I search for the share of Se replaced by S at which the formation energy of TlSe (I4/mcm) comes to −0.304 eV/atom, accepting a deviation of 0.003 eV/atom. Each run is a rev-vdW-DF2 calculation in CP2K. The settings available to me are 0, 25, 50, 75 and 100 %, and nothing in between.

A first run at 100 % yields −0.344 eV/atom.
Starting from the extreme setting gave a value that is too low, so I move inward to 50 %. The result is −0.304 eV/atom.
That is close enough to the target of −0.304 eV/atom, and I stop.